I want to find the biaxial strain in the (0001) plane at which AlInO3 (P6_3/mmc) has a minimum direct gap of 3.216 eV, within 0.007 eV. For this I use rSCAN in GPAW. Before these calculations, the structures had been relaxed with another method, namely PBEsol. The runs I have available cover -0.5, 0, +0.5 and +1 % and nothing in between.

My first calculation is at 0 %. It gives 3.310 eV. So far the result is too high, but one point alone does not show the direction. At -0.5 % I obtain 3.358 eV. A linear estimate based on the last two runs points to about +0.98 %. At +1 %, the nearest available setting, the result is 3.217 eV. This is close enough to the target of 3.216 eV, and the search ends after three runs.